The biaxial strain in the (010) plane required for a target mean nearest-neighbour distance in ZrHfCN (Cm)

At which biaxial strain in the (010) plane does ZrHfCN (Cm) attain a mean nearest-neighbour distance of 2.306 Å, to within 0.001 Å? This was determined from PBE calculations performed with VASP 6.6.1. Calculations are available only at the following settings: 0, +1, +2 and +3 %.

At 0 %, the calculation gives 2.296 Å. Because stretching a crystal usually moves its atoms apart, a value that is too low indicates on which side the target lies. The next run was therefore made at +2 % and yielded 2.311 Å. A straight line through the last two runs reaches the target at about +1.3 %. The nearest available setting, +1 %, gives 2.306 Å. The tolerance is thus satisfied, and the search terminates after three runs.